### Finding the strain along [0001] under uniaxial stress at which LiHf2InO6 (R3) reaches a target minimum direct gap

The task is to find the strain along [0001] under uniaxial stress at which LiHf2InO6 (R3) has a minimum direct gap of 4.11 eV, to within 0.01 eV. Calculations with PBEsol, performed in Quantum ESPRESSO 7.5, provide the answer. The setup permits calculations at -2, -1, 0, +1 and +2 %, and no other values can be chosen.

The first run, at -2 %, gives 4.16 eV. An initial value above the target, obtained at the limit of the range, left settings on only one side to try. Next was -1 %: 4.15 eV. From the last two runs, a linear estimate gives about +3.0 %. The next run is made at +2 %, the setting closest to it, with the result 4.07 eV. The runs at -1 % and +2 % fall on either side of the target, so we continue at +1 % and obtain 4.11 eV. At +1 % the value of 4.11 eV is close enough to the target, and the search is complete.